### Pressure required for a target elastic constant C12 in SrO (rock salt)

At which pressure does the elastic constant C12 of SrO (rock salt) come to 69.3 GPa, within 1.0 GPa? Calculations with PBEsol in Quantum ESPRESSO answer this. Runs are possible at 0, 3, 6, 9 and 12 GPa and at no other setting.

At 0 GPa, the first calculation gives 48.9 GPa. The starting setting sat at the edge of what is available, and the value it produced is too low. That leaves only settings on one side. Running 3 GPa next gives 54.1 GPa. A straight line through the last two runs reaches the target at about 11.8 GPa. The nearest available setting is 12 GPa, which gives 68.8 GPa. That is within the accepted range of the target, so the search finishes here.